Goal for Pb4Te2SeS (C2/m): find the strain along [100] under uniaxial stress at which its volume per atom reaches 29.366 Å³, within 0.010 Å³. We calculate this with LDA in VASP 6.6.1. The available settings are limited to -1.5, -0.75, 0, +0.75 and +1.5 %, and the answer must be sought among these.

Starting point 0 %, result 29.297 Å³. The value so far is too low. Since stretching a crystal usually gives it more volume, the next run uses +0.75 %, which gives 29.366 Å³. That is within the tolerance, so the search stops here after two runs.